Using the unnamed code with PBE, we calculate the change in volume per atom of 12 bismuth-doped crystals that contain oxygen, one at a time, until one reaches 2.48 % within 0.20 %. Earlier calculations provide the following distances to the site's neighbours for the candidates.

| candidate | crystal structure | defect | mean distance to neighbours (Å) |
|---|---|---|---|
| Mg2ZnCdO4 | Amm2 | Bi-doped, cell of 32 atoms | 2.25 |
| SrSnB2O6 | R-3 | Bi-doped, cell of 40 atoms | 2.26 |
| ZrRuO4 | Cmmm | Bi-doped, cell of 24 atoms | 2.24 |
| La4MgS6O | P6_3mc | Bi-doped, cell of 48 atoms | 2.89 |
| ZrTi2Pb3O9 | P4mm | Bi-doped, cell of 30 atoms | 2.33 |
| SrTiO3 | cubic perovskite | Bi-doped, cell of 40 atoms | 2.13 |
| NbVZnCdO7 | P1 | Bi-doped, cell of 44 atoms | 2.37 |
| Si3GeO8 | P2/m | Bi-doped, cell of 48 atoms | 2.13 |
| ZrTiPb2O6 | Pmm2 | Bi-doped, cell of 30 atoms | 2.30 |
| HfO2 | P2_1/c | Bi-doped, cell of 24 atoms | 2.29 |
| SrHfO3 | I4/mcm | Bi-doped, cell of 40 atoms | 2.83 |
| HfSiN2O | P2_1 | Bi-doped, cell of 30 atoms | 2.20 |

In earlier results for bismuth-doped crystals that contain oxygen, candidates with a larger distance to the site's neighbours were mostly those with a smaller change in volume per atom. This informs which one we try next.

1. The first result, for Bi-doped HfO2, is 3.14 %.
2. The value is above the target. The next candidate should have a larger distance to the site's neighbours. Bi-doped ZrTi2Pb3O9 has 2.33 Å, and it gives −5.75 %.
3. The result is below the target. Next is Bi-doped ZrTiPb2O6, with a smaller distance to the site's neighbours of 2.30 Å, giving −0.77 %.

After three runs, the search ends without a match. The results so far, together with the rule guiding the search, place the wanted distance to the site's neighbours between 2.29 Å and 2.30 Å, but none of the untried candidates falls in that range. The closest result was that of Bi-doped HfO2, at 3.14 %.